**The minimum direct gap of Ba2ZrTiO6 (Fm-3m) as a function of biaxial strain in the (001) plane**

This search seeks the biaxial strain in the (001) plane for which Ba2ZrTiO6 (Fm-3m) has a minimum direct gap of 4.15 eV, with a tolerance of 0.01 eV. Each run is a B3LYP calculation performed in Quantum ESPRESSO. The calculations were performed on structures that had been relaxed with PBEsol beforehand. Within this study, a crystal can be evaluated at 0, +0.5, +1 and +1.5 % only.

The search begins at +1.5 %, where the result is 4.11 eV. The initial calculation was made at an extreme setting and produced a value below the target. This leaves only settings on one side, and the search proceeds to +1 %, for which the result is 4.15 eV. This value satisfies the tolerance, and the search therefore ends.